**Picking a crystal from the crystals that contain zirconium by its maximum zone-centre phonon frequency without LO shift**

Question for this entry: which of the 11 crystals that contain zirconium reaches a maximum zone-centre phonon frequency without LO shift of 469 cm⁻¹ (within 30 cm⁻¹)? Each candidate gets its own RPBE calculation in SIESTA.

I collected the volume per atom of the candidates from earlier calculations:

| candidate | volume per atom (Å³) |
|---|---|
| ZrSiS (P4/nmm) | 17.47 |
| ZrN (rock salt) | 12.36 |
| ZrSiO4 (F-43m) | 24.12 |
| Zr4Cu3Ir (P4/mmm) | 17.96 |
| ZrO2 (P4_2/nmc) | 11.86 |
| Zr4Co4Sb3As (P-43m) | 18.84 |
| ZrGe2Sn (P-4m2) | 31.41 |
| BaZrO3 (cubic perovskite) | 15.47 |
| ZrW2Mo (P2/m) | 17.48 |
| ZrH2 (I4/mmm) | 9.37 |
| PbZrO3 (cubic perovskite) | 14.96 |

Previous results for crystals that contain zirconium link a larger volume per atom with a lower maximum zone-centre phonon frequency without LO shift in most cases, and I choose the next candidate with that in mind.

First run: ZrW2Mo, with a maximum zone-centre phonon frequency without LO shift of 253 cm⁻¹. Below target. Next candidate: ZrN, volume per atom 12.36 Å³, which is smaller. It gives 465 cm⁻¹. Close enough to 469 cm⁻¹. This is the one.